The question is which of 10 films that contain tungsten reaches a surface energy of 3.07 J/m² within 0.10 J/m². Each candidate gets its own PBEsol calculation in the unnamed code. For reference, here is the mean nearest-neighbour distance of every candidate from earlier calculations.

| candidate | crystal structure | film | mean nearest-neighbour distance (Å) |
|---|---|---|---|
| WSiC2(11-20) | P6_3mc | 4.6 Å | 1.864 |
| WGe2(100) | I4/mmm | 8.3 Å | 2.627 |
| WMoN2(110) | Pmm2 | 9.1 Å | 2.092 |
| W4Mo(010) | Fmmm | 6.7 Å | 2.664 |
| ZrWC2(11-20) | P-6m2 | 7.6 Å | 2.109 |
| CaWO4(101) | I4_1/a | 9.5 Å | 1.875 |
| W3Si4Ge2(100) | C2/m | 6.0 Å | 2.425 |
| W6Mo(110) | C2/m | 8.7 Å | 2.614 |
| CuWO4(010) | P2/c | 11.0 Å | 1.846 |
| YWO4(010) | Cmmm | 10.3 Å | 1.993 |

For films that contain tungsten, earlier results suggest that the surface energy is mostly higher when the mean nearest-neighbour distance is larger. I pick the next candidate with this in mind.

My first calculation is for CaWO4(101). The result is 0.62 J/m².

The result is too low. Next is W6Mo(110), whose mean nearest-neighbour distance is larger at 2.614 Å, and it gives 3.79 J/m².

Drawing a straight line through the two most recent results, the target corresponds to a mean nearest-neighbour distance of roughly 2.446 Å. Of the candidates left, W3Si4Ge2(100) (2.425 Å) is nearest, and its result is 2.66 J/m².

I am closing this search without a match. From the results so far and the rule that guided the search, the crystal I am looking for should have a mean nearest-neighbour distance between 2.425 Å and 2.614 Å, but none of the untried candidates falls in that range. The closest result was that of W3Si4Ge2(100), at 2.66 J/m².